The aim here is to find the pressure at which ZnCu2GeTe4 (I-4) attains a lattice parameter c of 11.6954 Å, to within 0.0200 Å. The answer comes from calculations with PBEsol, run in GPAW. Calculations are available only at the following settings: 0, 1.5, 3, 4.5 and 6 GPa.

The search begins at 0 GPa, where the result is 11.8998 Å. It is well established that pressure usually shortens the lattice parameters. As the current result was too high, the setting 1.5 GPa was the sensible next choice, and it returned 11.7960 Å. A straight line through the previous two results meets the target at approximately 3.0 GPa. Running at the nearest available setting, 3 GPa, gives 11.7035 Å. This meets the target within the tolerance, and three runs were needed in all.